Films that contain sulfur: selection by ionisation energy

The search covers 10 films that contain sulfur and seeks an ionisation energy of 4.42 eV, within 0.07 eV. Each step is one PBEsol calculation in GPAW 26.7.0.

From earlier calculations, the candidates have the following mean nearest-neighbour distances:

\begin{tabular}{lrrr}
\hline
candidate & crystal structure & film & mean nearest-neighbour distance (Å) \\
\hline
ZnCd3Se2S2(010) & Cm & 10.3 Å & 2.43 \\
BaS(110) & rock salt & 11.4 Å & 3.07 \\
LiCuS2(100) & Pnnm & 8.8 Å & 2.29 \\
LiAlS2(11-20) & P3m1 & 5.6 Å & 2.27 \\
PbS(11-20) & NiAs type & 8.1 Å & 2.75 \\
Ti3Sn3Te2S10(110) & – & 8 Å, Te at the surface & 2.42 \\
Ge2TeS(010) & Cm & 9.9 Å & 2.51 \\
AgBiSCl2(100) & Cmcm & 4.0 Å & 2.51 \\
ZnCd2S3(100) & C2 & 6.0 Å & 2.34 \\
Zn3Se2S(10-10) & – & 10 Å, S at the surface & 2.33 \\
\hline
\end{tabular}

For films that contain sulfur, a larger mean nearest-neighbour distance has mostly gone with a lower ionisation energy in earlier results, and the choice follows this.

The search starts with ZnCd2S3(100), which gives 5.95 eV. Too high, so next a crystal with a larger mean nearest-neighbour distance: PbS(11-20), at 2.75 Å. It gives 4.46 eV. That is the crystal we were looking for, found after two runs.